Task: find the pressure at which BeSO4 (I-4) has a c-axis lattice thermal conductivity at 300 K of 19.5 W/(m K), give or take 0.5 W/(m K). Each run uses PBEsol in Quantum ESPRESSO 7.5. Calculations can be run at 0, 1.5, 3 and 4.5 GPa, and at no other setting.

We start at 4.5 GPa. The result is 22.6 W/(m K). The first setting was the outermost one available. Its value was too high. So the remaining choices all lie on one side. We try 3 GPa next and obtain 19.8 W/(m K). That is close enough to 19.5 W/(m K). The search stops after two runs.